Finding the biaxial strain in the (0001) plane that gives LaRu3Si2 (P6/mmm) a chosen density

The goal is to find the biaxial strain in the (0001) plane that gives LaRu3Si2 (P6/mmm) a density of 8.51 g/cm³, within 0.01 g/cm³. Calculations with PBEsol in Quantum ESPRESSO are used for this. Results can be computed for -2.4, -1.6, -0.8 and 0 %, but not for any other setting.

At 0 %, the first run gives 8.45 g/cm³. So far the result is too low. Since stretching a crystal usually lowers its density, the next setting should be −1.6 %. The run with −1.6 % gives 8.58 g/cm³.

A linear estimate from the last two runs puts the target near −0.74 %. The closest setting I can use is −0.8 %. The result there is 8.51 g/cm³. At −0.8 %, the value is 8.51 g/cm³. This counts as a match for 8.51 g/cm³. In total, three runs were made.